Which of 9 crystals that contain tantalum reaches a volume per atom of 14.4 Å³, within 0.4 Å³? We answer this with PBE+D3(BJ) in the unnamed code, calculating one candidate at a time.

The table below lists the mean atomic mass of each candidate, which is already known.

| candidate | structure | mean atomic mass (u) |
|---|---|---|
| TaWMo2S8 | Imm2 | 68 |
| TaMo3S8 | P-6m2 | 60 |
| TaBiTe2Se2 | P3m1 | 134 |
| Ta2SeO3 | P3m1 | 81 |
| Ta2W2O11 | R-3m | 60 |
| TaReSe3S | P3m1 | 106 |
| TaAsBr8 | P2/m | 90 |
| TaNbSe3S | P3m1 | 90 |
| TaWTe2S2 | P3m1 | 114 |

For crystals that contain tantalum, earlier results link a higher mean atomic mass to a larger volume per atom in most cases, and the choice of the next candidate follows this trend.

For TaWTe2S2, the first candidate, the calculation yields 21.3 Å³. To bring the value down, the next candidate is Ta2SeO3, with a lower mean atomic mass of 81 u. It gives 14.3 Å³. The result falls within the tolerance of the target, so this crystal is the one sought, found after two runs.